Which of 10 crystals of three elements has a minimum direct gap of 0.87 eV, within 0.07 eV? We calculate the minimum direct gap for one candidate at a time with HSE06 in VASP 6.6.1. We took the crystal structures as relaxed beforehand with r2SCAN. The mean atomic mass needs no new calculation. The values for all candidates are these:

| candidate | structure | mean atomic mass (u) |
|---|---|---|
| SrPH | R3m | 39.87 |
| In5BN6 | P31m | 55.75 |
| Ca3SnO | Pm-3m | 50.99 |
| BaBe2As2 | I4/mmm | 61.04 |
| Rb3AuGe4 | Pmmn | 92.99 |
| Pb5Se3S2 | C2/m | 133.70 |
| AlBN2 | R3m | 16.45 |
| InTlS2 | I4/mcm | 95.83 |
| Y2H2C | I-4m2 | 38.37 |
| LiInSe2 | R-3m | 69.93 |

For crystals of three elements, earlier results suggest that the minimum direct gap is mostly smaller where the mean atomic mass is higher. We let this guide the search.

Our first choice is AlBN2. Its minimum direct gap is 5.40 eV. Too high, so we move to a higher mean atomic mass and try Pb5Se3S2 (133.70 u). Its result is 0.87 eV. So this is the crystal in question, and no further candidates need to be checked.